Goal of this search: a volume per atom of 28.27 Å³ for Cd4TeSe2S (Pmm2), with a tolerance of 0.03 Å³. The setting varied is strain along [010] under uniaxial stress. Calculations use Stillinger-Weber in LAMMPS. Only a limited set of settings is available. It consists of -2, -1, 0, +1 and +2 %.

First try: 0 %. This gives 28.39 Å³. Our value is too high. Because stretching a crystal usually gives it more volume, the search moves toward −1 %. That run gives 28.26 Å³.

The result matches 28.27 Å³ within the tolerance. We stop here. Exactly 28.27 Å³ lies at about −0.92 %, interpolated between runs.